### The strain along [100] under uniaxial stress that gives WMoSe4 (P2_1/m) a chosen volume per atom

The task is to find the strain along [100] under uniaxial stress that brings the volume per atom of WMoSe4 (P2_1/m) to 20.04 Å³, within 0.01 Å³. Each run uses LDA in SIESTA 5.4.2. Only the settings -1.2, 0, +1.2 and +2.4 % are available for this search.

Starting at +2.4 %, the calculation gives 20.26 Å³. The current value is too high. It is known that stretching a crystal usually gives it more volume. This points the search to 0 %, and the run there gives 20.14 Å³.

A straight line through the last two runs reaches the target at about -2.0 %. The nearest available setting is -1.2 %, and it gives 20.04 Å³. With this result inside the tolerance, the search concludes after three runs.